Which of 9 crystals of the NiAs type that contain arsenic has a bulk modulus of 80 GPa, to within 5 GPa? To answer this, candidates are calculated one after another with PBEsol, using VASP.

The table below records the formation energy of the candidates, taken from earlier calculations.

```
candidate  formation energy (eV/atom)
AlAs                          -0.2632
TaAs                          -0.5159
InAs                          -0.0163
NiAs                          -0.3335
CoAs                          -0.3367
BiAs                           0.0781
MoAs                          -0.2456
TiAs                          -0.9615
GaAs                          -0.0142
```

For crystals of the NiAs type that contain arsenic, a higher formation energy has mostly been accompanied by a lower bulk modulus in earlier results. This relation is used to direct the search.

The search started from AlAs, for which the calculated bulk modulus is 91 GPa. Since the value exceeds the target, the next candidate was chosen with a higher formation energy. This is MoAs, at -0.2456 eV/atom, and the result was 201 GPa. The result for MoAs moved away from the target, contrary to the rule of thumb, which indicates that formation energy is not the only factor. The search continues. Because the result is too high, a candidate with a higher formation energy followed, namely BiAs with 0.0781 eV/atom. The calculated value is 66 GPa. A straight line through the last two results places the target at a formation energy of about 0.0445 eV/atom. Of the remaining candidates, GaAs comes nearest, at -0.0142 eV/atom, and it gave 80 GPa. As this agrees with the target of 80 GPa, the crystal in question is the one sought, found after four runs.